Goal: among 11 films that contain oxygen, find one whose ionisation energy is 5.1 eV within 0.1 eV. Calculations use PBEsol+U in SIESTA 5.4.2, one crystal at a time. The relaxed structures come from PBEsol.

For each candidate, the band gap is known from earlier calculations:

\begin{tabular}{lrrr}
\hline
candidate & crystal structure & film & band gap (eV) \\
\hline
TiSiO4(100) & Cmmm & 6.2 Å & 3.6 \\
MgTi2O5(001) & Cmcm & 5.0 Å & 3.2 \\
HfTiO4(100) & Pmn2\_1 & 3.9 Å & 4.5 \\
TiGe2O6(001) & C2 & 11.6 Å & 3.4 \\
BaSrTiSnO6(100) & I-4 & 11.3 Å & 2.4 \\
AlInCu2O4(11-20) & P-3m1 & 6.1 Å & 0.8 \\
AlCuO2(100) & Pna2\_1 & 13.0 Å & 1.1 \\
TiO2(001) & I4\_1/amd & 11.9 Å & 1.6 \\
Li2MnO2(0001) & P-3m1 & 15.7 Å & 1.9 \\
Cu2O(111) & Pn-3m & 9.8 Å & 0.8 \\
TiSnO4(100) & Pmn2\_1 & 6.2 Å & 1.6 \\
\hline
\end{tabular}

We use a trend from earlier results for films that contain oxygen: where the band gap is larger, the ionisation energy is mostly higher. The first candidate is AlCuO2(100). Its ionisation energy comes out as 5.3 eV. Above target. AlInCu2O4(11-20) has a smaller band gap, 0.8 eV, and gives 5.1 eV. This crystal is the one we were looking for.